The pressure is sought at which the onset of strong absorption of SnS2 (P6_3mc) comes to 3.049 eV, to within 0.020 eV. Runs use TASK with VASP. The geometries were relaxed with r2SCAN+D3(BJ) prior to these calculations. Calculations are available only at 0, 2, 4, 6 and 8 GPa.

Starting at 6 GPa, the run gives 2.962 eV.

Since the result falls short of the target and a single run cannot show the direction, 2 GPa is tried next. The result is 3.058 eV. The result meets the target of 3.049 eV within the tolerance. The search is complete.